Screening films with (11-20) faces for a target ionisation energy

Which of 12 films with (11-20) faces has an ionisation energy of 5.139 eV, within 0.100 eV? We calculated the ionisation energy with HSE06@PBE in GPAW 26.7.0, one candidate at a time. All structures used here were relaxed beforehand with LDA. The band gap of each candidate, known from earlier calculations, is listed in the following table.

```
candidate        crystal structure   film  band gap (eV)
Zn2TeSe(11-20)                P3m1  8.2 Å          2.891
GaAlP2(11-20)                 P3m1  9.6 Å          2.386
MgSiO3(11-20)                  R-3  4.7 Å          5.668
YAlO3(11-20)                  P3m1  9.9 Å          4.388
B2PN(11-20)                    R3m  8.6 Å          1.088
MgZn2O3(11-20)                P3m1  9.6 Å          3.446
MgZnO2(11-20)                 R-3m  7.4 Å          2.696
AlGa2Sb3(11-20)               P3m1  8.6 Å          1.127
SrHfN2(11-20)                 R-3m  9.9 Å          1.713
NaYAsBr(11-20)                 R3m  4.1 Å          2.217
AlGaO3(11-20)                  R3c  4.9 Å          3.841
MgZn3O4(11-20)                P3m1  4.8 Å          3.695
```

For films with (11-20) faces, earlier results indicate that the ionisation energy is mostly higher where the band gap is larger. The search made use of this relation.

For AlGaO3(11-20), the first candidate, the calculation yields 8.101 eV.

As the result exceeds the target, we turned to a crystal with a smaller band gap, namely B2PN(11-20) (1.088 eV), which yields 5.171 eV.

With the tolerance met, this crystal is identified as the one sought.